Calculations with PET-OMat-S in UPET seek the strain along [0001] under uniaxial stress at which the volume per atom of Co7W3Mo3 (R3m) equals 12.804 Å³, within 0.010 Å³. Runs can be made at 0, +1, +2 and +3 % only.

The first run is made at 0 %. The result is 12.736 Å³. The last result was too low. In general, stretching a crystal usually gives it more volume. This led to +2 % as the next setting, with a result of 12.884 Å³. A linear estimate from the last two runs puts the target near +0.9 %. The closest setting is +1 %, which gives 12.809 Å³. This is within the tolerance, and the search ended.